Searching crystals of three elements for a chosen minimum optical phonon frequency

To find which of 9 crystals of three elements reached a minimum optical phonon frequency of 66.4 cm⁻¹, within 2.0 cm⁻¹, candidates were calculated singly with SevenNet-l3i5+D3(BJ) in SevenNet. Earlier calculations had already given the volume per atom of each candidate, as listed below.

```
candidate  structure  volume per atom (Å³)
Na3AsSe3         R3c                23.877
NaVO2           R-3m                10.664
CaPb2I6         P3m1                41.084
Cd2AsBr          R3m                30.631
Al3In2P5         R3m                22.103
MgSiAs2        I-42d                23.130
In2SeS         P-6m2                28.094
Mg2PCl           R3m                23.879
GaIn2Sb3          Cc                32.656
```

For crystals of three elements, earlier results suggested that a larger volume per atom usually meant a lower minimum optical phonon frequency, so the search followed that lead. The first candidate was Na3AsSe3, with a minimum optical phonon frequency of 53.0 cm⁻¹. That was too low, so the next candidate had a smaller volume per atom: MgSiAs2, with 23.130 Å³. It gave 66.4 cm⁻¹. The match was close enough to 66.4 cm⁻¹, and the search among the crystals ended with this one.